We look for the strain along [110] under uniaxial stress at which Mn2As (P4/nmm) has a density of states near the Fermi level of 0.62 states/eV per atom. A difference of 0.01 states/eV per atom is allowed. The runs use PBEsol in GPAW. We can only run the calculation at -2.4, -1.2, 0, +1.2 and +2.4 %. No other settings are available.

The first setting is 0 %. It gives 0.64 states/eV per atom. Too high. With only one point, the direction is unclear. A run at −1.2 % gives 0.67 states/eV per atom. The linear estimate from the last two runs is about +0.8 %. The closest setting we can use is +1.2 %. There the result is 0.62 states/eV per atom. The result lies within the tolerance of the target value. We stop.